Finding the share of Co replaced by Ir that gives TiCoSb (half-Heusler) a wanted volume per atom

We want to find the share of Co replaced by Ir at which TiCoSb (half-Heusler) attains a volume per atom of 18.131 Å³, to within 0.100 Å³. This is done with a series of calculations using r2SCAN in VASP. A run is possible at each of 0, 25, 50, 75 and 100 %, and these are the only settings we can use.

The search opens with a run at 75 %, and the result is 18.687 Å³.
The value so far lies above the target. Since one run cannot show the direction to go, we try 100 % next and obtain 19.286 Å³.
Drawing a straight line through the two latest results, we expect the target near 52 %. We therefore run at 50 %, the closest setting available, and obtain 18.066 Å³.
With this result inside the tolerance, the search stops, having taken three runs in total.

For reference, every run discussed so far is collected in the following table, in the order in which it was carried out.

```
share replaced (%)	volume per atom (Å³)
75	18.687
100	19.286
50	18.066
```